At which biaxial strain in the (001) plane does the Fermi velocity of TiTaRu2 (P4/mmm) reach 3.47 ×10⁵ m/s, within 0.02 ×10⁵ m/s? This section answers the question with r2SCAN calculations in VASP. Keep in mind that the settings are fixed in advance. Only -1, -0.5, 0, +0.5 and +1 % can be used.

The search begins with a run at 0 %, which gives 3.28 ×10⁵ m/s.

The result lies too low. One point alone does not show the trend, so we add a run at +1 %, which yields 3.17 ×10⁵ m/s.

The last step went the wrong way. So the next run is on the other side, at −0.5 %, and gives 3.46 ×10⁵ m/s.

This is within the tolerance, so the search ends after three runs.